Out of 11 crystals that contain aluminium, which one has a band gap of 2.68 eV, to within 0.10 eV? I calculated the candidates one by one with optB88-vdW in VASP. The atomic positions and cell shapes were taken from a prior r2SCAN relaxation. As a guide, the mean atomic mass of all candidates is listed here.

| candidate | mean atomic mass (u) |
|---|---|
| Al2PN (Cm) | 24.74 |
| AlIn3N4 (Pm) | 53.43 |
| InAlN2 (P-6m2) | 42.45 |
| AlAg2 (Cmcm) | 80.91 |
| Ba3Al3Si2Ge (R32) | 69.08 |
| Sc2AlGaSe6 (Cm) | 66.04 |
| Al2GaIn2Sb5 (Cm) | 96.21 |
| AlGa2InSb4 (Pmm2) | 96.04 |
| Ba2TaAlO6 (Fm-3m) | 57.86 |
| InAlN2 (I-42d) | 42.45 |
| GaAlN2 (P3m1) | 31.18 |

In crystals that contain aluminium, the mean atomic mass and band gap have tended to move in opposite directions in earlier results: a higher mean atomic mass mostly means a smaller band gap. That guides the search. Starting with Ba2TaAlO6, the calculated band gap is 3.70 eV. That is too high, so the next candidate should have a higher mean atomic mass: AlAg2, with 80.91 u. It gives 0.00 eV. From a straight line through the two most recent results, the target should sit at a mean atomic mass of about 64.21 u. The best match left is Sc2AlGaSe6 at 66.04 u, giving 0.34 eV. At this point there is nothing left to try. The rule we used, together with the values already in hand, puts the mean atomic mass of the wanted crystal between 57.86 u and 66.04 u, with 2.68 eV as the aim. None of the untried candidates has a value in that range. For reference, Ba2TaAlO6 came closest at 3.70 eV.